**On the share of As replaced by P needed for a given Debye temperature in AlAs (zinc blende)**

The question here is the share of As replaced by P at which AlAs (zinc blende) attains a Debye temperature of 416.3 K, within 8.0 K, and it is answered by calculations with PBE in VASP 6.6.1. Runs could be performed at 0, 25, 50, 75 and 100 % and at no other settings.

Starting at 75 %, the value obtained is 490.5 K. Too high as it stands, the result leaves the direction open, so the next run is placed at 25 %. It gives 413.2 K.

The result falls within the tolerance, which concluded the search. Interpolating between the runs places the exact value of 416.3 K at about 27.0 %.